For CaMgZn4As4 (P2/m), we seek the biaxial strain in the (001) plane at which the minimum optical phonon frequency comes to 69.2 cm⁻¹ within 0.5 cm⁻¹, using PBEsol calculations in the unnamed code. Calculations are available only at -3.6, -2.4, -1.2 and 0 %, so the answer must be chosen from these settings.

At -2.4 %, the starting point, the result is 66.7 cm⁻¹.

The result lies below the target, but one run cannot tell which way the setting should move. A run at -3.6 % gives 69.1 cm⁻¹.

The search thus ends at -3.6 %, with 69.1 cm⁻¹ after two runs.